## Selecting from crystals of space group Imm2 by effective hole mass

The aim is to find, among 14 crystals of space group Imm2, a crystal whose effective hole mass is 0.40 mₑ within 0.06 mₑ. Each candidate is calculated in turn with PBEsol in ABINIT 10.8.3. Earlier calculations give the band gap of each candidate, as listed below.

| candidate | band gap (eV) |
|---|---|
| B3P2N | 0.57 |
| HfSi2GeO8 | 2.68 |
| SiGeSn2O8 | 1.64 |
| Sc3AlInN5 | 1.02 |
| AlGaInP3 | 1.42 |
| Al3In2As5 | 0.68 |
| Ga5AsP4 | 1.32 |
| TiSnPb2O6 | 2.56 |
| SiGe2SnO8 | 1.77 |
| Al5AsP4 | 1.30 |
| In5AsP4 | 0.31 |
| HfSiGeSnO8 | 2.29 |
| Ga5SbAs2P2 | 0.43 |
| ZrSi2GeO8 | 2.63 |

Earlier results for crystals of space group Imm2 link band gap and effective hole mass: where the band gap is larger, the effective hole mass is mostly larger. This rule guides the search. The first candidate is HfSiGeSnO8, and its effective hole mass comes out as 1.61 mₑ. The result is too high. Next is Al3In2As5, whose band gap is smaller at 0.68 eV, and it gives 0.36 mₑ. This crystal meets the target within the tolerance, which ends the search.